Task: among 12 films with (001) faces, find one whose ionisation energy is 7.313 eV, within 0.100 eV. Candidates are computed one after another. We use PBE in CP2K 2026.2. The structures used here come from a relaxation with PBEsol.

The table gives the band gap for each candidate. These values come from earlier calculations.

| candidate | crystal structure | film | band gap (eV) |
|---|---|---|---|
| ZrGeO4(001) | I4_1/a | 5.3 Å | 3.7 |
| LiAlO2(001) | P4_12_12 | 4.7 Å | 3.5 |
| Zn2Te3O8(001) | C2/c | 11.5 Å | 3.3 |
| PbI2(001) | rutile | 9.5 Å | 2.2 |
| AlGaO3(001) | C2/m | 11.1 Å | 1.9 |
| ZrHfO4(001) | P2_1 | 15.7 Å | 2.4 |
| MgTa2O6(001) | P4_2/mnm | 18.4 Å | 2.8 |
| CsReN2F2(001) | C2/c | 6.1 Å | 1.8 |
| ZnWO4(001) | P2/c | 4.9 Å | 4.0 |
| CaF2(001) | Pnma | 7.0 Å | 6.9 |
| MgSnS2(001) | – | 10 Å, Sn at the surface | 0.7 |
| ZnO(001) | rock salt | 4.3 Å | 0.8 |

For films with (001) faces, band gaps and ionisation energies mostly rise together in earlier results. So a larger band gap points to a higher ionisation energy. The choice follows this rule.

The first calculation is for MgSnS2(001). It yields 4.288 eV. The value falls short of the target. We pick a larger band gap. ZrGeO4(001) has 3.7 eV and yields 7.377 eV. This crystal meets the target of 7.313 eV. The search stops here.